### Solution: the pressure needed for a given minimum optical phonon frequency of Ga3InTeSe3 (P3m1)

At which pressure does the minimum optical phonon frequency of Ga3InTeSe3 (P3m1) reach 23.0 cm⁻¹, within 0.7 cm⁻¹? Calculations with PBE+D3(BJ) in the unnamed plane-wave code answer this. We are restricted to runs at 0, 1.5, 3 and 6 GPa.

The first run, at 6 GPa, gives 31.5 cm⁻¹. Next comes 3 GPa, which gives 26.9 cm⁻¹. It is chosen because the first run, made at the extreme setting, gave a value that was too high, so only settings on the opposite side are left to try.

From a straight line through the two latest points, the target should be near 0.5 GPa. At 0 GPa, the nearest possible setting, we get 18.0 cm⁻¹. A linear estimate based on the last two runs gives about 1.7 GPa. Running at the nearest setting, 1.5 GPa, yields 23.0 cm⁻¹. No more runs are needed, since this result is within the tolerance of the target.